Task: find the biaxial strain in its plane at which SnP2S6 (single layer) has a mean nearest-neighbour distance of 2.1257 Å ± 0.0007 Å, using PBE in GPAW 26.7.0. No setting other than 0, +1, +2 and +4 % can be run.

The first run, at 0 %, gives 2.1104 Å. So far the result is too low, and stretching a crystal usually moves its atoms apart. The search therefore moves to +2 % and obtains 2.1179 Å.

A straight line through the last two runs reaches the target near +4.1 %. The nearest available setting is +4 %, which gives 2.1252 Å. That meets the target 2.1257 Å within the tolerance. Search complete after three runs.